At which pressure does the mean nearest-neighbour distance of Ni3Cu3Sn2 (R-3m) reach 2.57 Å, within 0.01 Å? This section answers the question with PBE calculations in GPAW 26.7.0. Keep in mind that the settings are fixed in advance. Only 0, 4, 8 and 16 GPa can be used.

The search begins with a run at 0 GPa, which gives 2.59 Å. To correct a value that is too high, we use the fact that pressure usually brings the atoms closer together. This leads to 8 GPa, and the run gives 2.55 Å.

A linear estimate from the last two runs puts the target near 4.0 GPa. The nearest setting we can use is 4 GPa. It gives 2.57 Å. With 2.57 Å at 4 GPa, the target is reached, and the search is complete.